This search covers 8 crystals of space group I-42m that contain selenium. It seeks a lattice parameter a of 6.02 Å (tolerance 0.01 Å) and calculates it with HSE06 in the unnamed plane-wave code for one candidate at a time.

Known mean atomic masses of the candidates:

| candidate | mean atomic mass (u) |
|---|---|
| Ga4GeSb2Se | 84.3 |
| Cu2HgSnSe4 | 95.3 |
| Al4GeSb2Se | 62.9 |
| Mg2AlCuSe4 | 56.9 |
| MgAg2SiSe4 | 73.0 |
| Ag2HgSnSe4 | 106.4 |
| MgCu2SiSe4 | 61.9 |
| ZnCu2GeSe4 | 72.6 |

Among crystals of space group I-42m that contain selenium, a higher mean atomic mass has mostly gone with a larger lattice parameter a in earlier results, and the choice follows this.

For Ga4GeSb2Se, the first candidate, the result is 5.96 Å.

Too low, so next is Cu2HgSnSe4, with its higher mean atomic mass (95.3 u). It comes out at 5.88 Å.

Cu2HgSnSe4 goes the wrong way despite its mean atomic mass. Other factors count too, and the search continues. To bring the value up, Ag2HgSnSe4 follows, whose mean atomic mass of 106.4 u is higher. Result: 6.03 Å.

That matches the target of 6.02 Å, so this is the crystal sought. The search ends after three runs.